Finding the thickness of a film with (010) faces that gives OsP2 (Pnnm) the wanted mean nearest-neighbour distance

The question here is at which thickness of a film with (010) faces the mean nearest-neighbour distance of OsP2 (Pnnm) reaches 2.2466 Å, within 0.0006 Å. Calculations with PBEsol in VASP 6.6.1 are used to answer it. Calculations can be run only at the following settings: 8.8, 11.8, 14.7 and 17.7 Å.

Starting at 11.8 Å, the calculation gives 2.2511 Å. Since the result is too high and the direction is not known from a single run, we try 14.7 Å. This gives 2.2553 Å.

That step was in the wrong direction. We turn around and run at 8.8 Å, which gives 2.2468 Å. The value falls within the tolerance of the target, which completes the search in three runs.